### Reaching a chosen volume per atom in TaNbAsP (Imm2) by adjusting biaxial strain in the (010) plane

Our aim is to tune the biaxial strain in the (010) plane until the volume per atom of TaNbAsP (Imm2) equals 15.68 Å³ within 0.03 Å³, with every step computed using PBEsol in VASP. The calculations, however, can only be carried out at -3.6, -2.4, -1.2 and 0 %, and at no other settings.

Starting at 0 %, we obtain 16.28 Å³. The result up to this point is too high. It is known that stretching a crystal usually gives it more volume, so the setting has to be shifted accordingly, and with −2.4 % the calculation gives 15.87 Å³. If the last two results are joined by a straight line, the target falls at about −3.5 %. The closest setting on offer is −3.6 %, which gives 15.67 Å³. Since this is within the tolerance, no further runs are needed, and the search ends after three runs.